Target: mean nearest-neighbour distance = 2.209 Å ± 0.030 Å. Candidates: 13 crystals that contain beryllium. Method: LAK in VASP 6.6.1, one candidate per run. The mean atomic mass of each candidate is already known and is listed below.

```
candidate	structure	mean atomic mass (u)
BeTe	zinc blende	68
CaBe2N2	I4/mcm	17
MgBe2P2	P-3m1	21
BeCd3Se4	P-43m	83
BeSeO4	I-4	25
HfBe2	P6/mmm	66
Be4Se3S	P-43m	38
Be2SeS	P-4m2	32
BeTeO4	I-4	33
BeO	rock salt	13
Be3CdSeS3	Amm2	39
BeAl	WC type	18
Be2PbP2	P-3m1	57
```

Earlier results for crystals that contain beryllium show that those with a higher mean atomic mass mostly have a larger mean nearest-neighbour distance. This guides the choice of the next candidate.

BeO is calculated first. Its mean nearest-neighbour distance is 1.818 Å.

Since the value lies below the target, Be3CdSeS3 is chosen for its higher mean atomic mass of 39 u. It yields 2.228 Å.

The tolerance is met, and this crystal is the one looked for. The search took two runs.